Target: a density of 7.62 g/cm³, within 0.10 g/cm³, among 15 crystals that contain oxygen. Candidates are calculated one at a time with PBE in GPAW.

For each candidate the mean atomic mass is known in advance:

| candidate | structure | mean atomic mass (u) |
|---|---|---|
| Sr2SnPbO6 | Fm-3m | 59.7 |
| Ba2MnNiO6 | P4/mmm | 48.4 |
| TaSn2BiO6 | Fm-3m | 72.3 |
| TiNbO4 | Pmn2_1 | 34.1 |
| NaSbO3 | P4/mbm | 38.5 |
| Sr2VInO6 | P4/mmm | 43.7 |
| NaLaTi2O6 | P4/mmm | 35.4 |
| ZnCdO2 | R3m | 52.4 |
| Sc2B2S5O | C2 | 28.8 |
| Sr2ScNbO6 | I4/m | 40.9 |
| TiTaPb2O6 | P4/mmm | 73.9 |
| MgZnO2 | R3m | 30.4 |
| Ba3Cr2O8 | R-3m | 49.5 |
| Ba4Se3O | Pm-3m | 100.3 |
| In3BiO6 | R3 | 64.9 |

For crystals that contain oxygen, earlier results indicate that mean atomic masses and densities mostly rise together. Candidates are chosen accordingly.

Candidate 1, TiNbO4: density 5.00 g/cm³. That is too low. Next comes a crystal with a higher mean atomic mass: In3BiO6, at 64.9 u. It gives 7.68 g/cm³. This is the crystal that was sought. The search ends.